Picking a crystal by its minimum direct gap from crystals with the rock-salt structure

Which of 10 crystals with the rock-salt structure has a minimum direct gap of 1.5 eV, within 0.1 eV? I calculate the minimum direct gap with TASK in GPAW, one candidate at a time. The crystal structures come from an earlier relaxation with PBEsol. The mean atomic mass of each candidate is already known and listed below.

| candidate | mean atomic mass (u) |
|---|---|
| SrTe | 107.6 |
| MgS | 28.2 |
| CaTe | 83.8 |
| SrS | 59.8 |
| PbTe | 167.4 |
| BaSe | 108.2 |
| BaO | 76.7 |
| BaTe | 132.5 |
| CaSe | 59.5 |
| KF | 29.0 |

To pick candidates, I rely on what earlier results show for crystals with the rock-salt structure: those with a higher mean atomic mass mostly have a smaller minimum direct gap. I start with CaTe. The calculation gives 3.8 eV. Too high. The next candidate should have a higher mean atomic mass, so I pick BaTe (132.5 u), which gives 3.2 eV. I need a lower value, so I go to a crystal with a higher mean atomic mass. For PbTe, with 167.4 u, I get 1.6 eV. That fits 1.5 eV within the tolerance, and the search ends after three runs.